## Ti3Co3SiGe2 (P-6) with the biaxial strain in the (10-10) plane varied to match a required density

We wanted to find the biaxial strain in the (10-10) plane at which the density of Ti3Co3SiGe2 (P-6) came to 6.811 g/cm³, within 0.009 g/cm³, and answered this with MACE-MPA-0 calculations in MACE. Runs could be carried out only at -1.5, -0.75, 0, +0.75 and +1.5 %, so the search was restricted to these settings.

Starting at −0.75 %, we found 6.772 g/cm³. At this stage the value was too low. It is known that stretching a crystal usually lowers its density. The search therefore continued with −1.5 %, and the result was 6.816 g/cm³.

This fell within the tolerance, so the search was complete after two runs. Interpolated between the runs, the value of 6.811 g/cm³ itself corresponded to about −1.415 %.